**Finding the biaxial strain in the (0001) plane that gives C (R-3m) a chosen density**

Using LDA in CP2K 2026.2, we look for the biaxial strain in the (0001) plane at which C (R-3m) reaches a density of 2.252 g/cm³, allowing a deviation of 0.008 g/cm³. We cannot choose the setting freely, because runs are possible only at -1.6, -0.8, 0, +0.8 and +1.6 %.

The search begins at -1.6 %, where the value is 2.336 g/cm³. Our current result is too high. We know from physics that stretching a crystal usually lowers its density. This points to 0 % as the next setting, and the calculation gives 2.250 g/cm³. The result therefore meets the target of 2.252 g/cm³ within the tolerance, and we end the search.